At which share of Cu replaced by Ag does the lattice parameter a of CuI (zinc blende) reach 6.062 Å, within 0.030 Å? Calculations with WC in SIESTA answer this. Runs are available only at 0, 25, 75 and 100 %.

At 75 %, the starting value is 6.324 Å. The value is too high. With only one point, the direction is unclear, so we try 100 %, which gives 6.453 Å. A straight line through the last two runs reaches the target near 24 %. The nearest available setting, 25 %, gives 6.074 Å. The result is within tolerance, which ends the search after three runs.